For MgZnSeS (P3m1), which share of Zn replaced by Cd gives a density of 3.689 g/cm³, within 0.020 g/cm³? I find out by running r2SCAN+D3(BJ)-ATM calculations in the unnamed plane-wave code. Keep in mind that the calculations cover just 0, 33.3, 66.7 and 100 %. Values in between were not computed.

Starting at 66.7 %, I obtain 3.952 g/cm³. I am above the target and do not yet know in which direction to go. At 33.3 % I get 3.838 g/cm³. The last step went the right way but not far enough, so I go further, to 0 %. This gives 3.700 g/cm³. That is close enough to 3.689 g/cm³, and the search ends.